We determine the shear strain between [100] and [001] at which the maximum zone-centre phonon frequency without LO shift of Al2Rh (P4/mmm) reaches 376.3 cm⁻¹ to within 2.0 cm⁻¹, using PET-OMat-S calculations performed with UPET. The available runs are restricted to settings of 0, +2.25, +4.5 and +6.75 %.

At 0 %, the first result is 360.8 cm⁻¹. A result that is too low at the outermost setting leaves only one direction open. The subsequent run therefore used +4.5 %, for which the value was 371.4 cm⁻¹. The straight line through the preceding two runs meets the target at roughly +6.6 %. At the nearest available setting, +6.75 %, the result is 381.7 cm⁻¹. Results for the neighbouring settings +4.5 % and +6.75 % lie on either side of the target of 376.3 cm⁻¹, and neither is within the tolerance. The best available setting is thus +4.5 %, which gives 371.4 cm⁻¹. Interpolating linearly between the two results yields an estimate of about +5.6 %.

All runs described above are collected in the table below, in chronological order.

| strain (%) | max. phonon at Γ, no LO shift (cm⁻¹) |
|---|---|
| 0 | 360.8 |
| 4.5 | 371.4 |
| 6.75 | 381.7 |